Which of 8 crystals that contain gallium has a band gap within 0.05 eV of 0.61 eV? Candidates are calculated one by one with PBE+D3(BJ) in GPAW 26.7.0. Geometries come from a prior relaxation with PBEsol.

The following table gives the known mean atomic mass of each candidate.

```
candidate          mean atomic mass (u)
Al4GaInSb6 (P3m1)                 85.25
AlGa2SbAs2 (P3m1)                 73.01
LiGa2CuS4 (I-42m)                 42.27
Ga3InP4 (I-42m)                   55.99
Ga2In2AsP3 (Pmm2)                 67.12
AlGaIn2S6 (P-6m2)                 51.87
Ga2In3Sb5 (C2)                   109.27
AlGa2InSe6 (R3)                   75.51
```

The candidates are crystals that contain gallium. For such crystals that contain gallium, earlier results link a higher mean atomic mass with a smaller band gap in most cases. The choice relies on this link. AlGa2InSe6 is calculated first and gives 0.00 eV. The result is too low, so the next candidate has a lower mean atomic mass: Ga3InP4, at 55.99 u. It gives 1.48 eV. Joining the two most recent results by a straight line indicates a mean atomic mass of about 67.46 u. Among those left, Ga2In2AsP3 (67.12 u) lies nearest and gives 0.64 eV. This crystal meets the target, which ends the search.